Which of 8 crystals that contain zirconium has a band gap of 3.489 eV, within 0.100 eV? The band gap is calculated for one candidate at a time with LDA in GPAW.

Each candidate's formation energy is known from earlier calculations. The values are:

| candidate | formation energy (eV/atom) |
|---|---|
| ZrO2 (Pbca) | -3.8817 |
| Zr2HfWCl12 (R-3m) | -1.5606 |
| BaZrO3 (cubic perovskite) | -3.6838 |
| LuZrHf2 (Pmm2) | 0.0215 |
| ZrNbC (P2/m) | -0.5991 |
| ZrSnPb2O6 (P4mm) | -2.2639 |
| Ca2ZrO4 (I4/mmm) | -3.4215 |
| ZrTiSiGe (Pmm2) | -0.6235 |

Earlier results for crystals that contain zirconium show that those with a higher formation energy mostly have a smaller band gap. This rule guides the choice of the next candidate.

Candidate 1 is Zr2HfWCl12, with a calculated band gap of 0.000 eV. Too low. Following the rule of thumb, we pick ZrO2, with a lower formation energy of -3.8817 eV/atom. The result is 3.549 eV. This crystal meets the target of 3.489 eV within the tolerance. The search ends here, after two runs.